At which biaxial strain in the (0001) plane does the maximum zone-centre phonon frequency without LO shift of Al2S3 (R-3c) come to 381 cm⁻¹, within 1 cm⁻¹? We answer this with calculations using PBE in VASP 6.6.1. We restrict the calculations to the settings 0, +1, +2 and +3 %, since the setup admits no others.

Starting at 0 %, we find 394 cm⁻¹.

An extreme setting opens the search, and its result exceeds the target. The remaining candidates therefore all lie on one side. The protocol now runs +2 % and records 381 cm⁻¹.

With this result inside the tolerance around the target of 381 cm⁻¹, the search concludes after two runs.